For NaH (rock salt), we search for the biaxial strain in the (001) plane that brings the volume per atom to 13.550 Å³, within 0.020 Å³. Each run uses PBE in CP2K. Only the settings -2.25, -1.5, -0.75 and 0 % are available for a run, and the search stays within them.

Starting at -1.5 %, we find 13.404 Å³. At this point the value is too low. The next run uses -0.75 %, because stretching a crystal usually gives it more volume, and it gives 13.561 Å³. The result falls within the tolerance, which completes the search.